We want the pressure that brings the lattice parameter c of Ti2CN (R-3m) to 14.6979 Å, allowing 0.0080 Å either way. Calculations with PBEsol in the unnamed code settle this. We can only run the calculation at 0, 2.5, 5, 7.5 and 10 GPa.

At 0 GPa, the first run gives 14.7363 Å.

With the value too high at this point, the physics helps: pressure usually shortens the lattice parameters. Following that, the next setting is 2.5 GPa, which gave 14.6935 Å.

That falls within the tolerance, which finishes the search after two runs.

If we interpolate between the runs, the value of exactly 14.6979 Å lies at about 2.24 GPa.